The lattice parameter a of TaPtSe4 (C2/m) should come to 12.7988 Å, within 0.0200 Å. The pressure that achieves this is sought with PBE+D3(BJ) in VASP. At 0, 1, 2, 3 and 4 GPa a run is possible, and at no other setting.

At 0 GPa, the first result is 13.0829 Å. So far the result is too high, and pressure usually shortens the lattice parameters. That points to 1 GPa, which gives 12.9229 Å. By a linear estimate, the target lies near 1.8 GPa. The next run uses the nearest setting, 2 GPa, and returns 12.7955 Å. This lies within the tolerance. Done in three runs.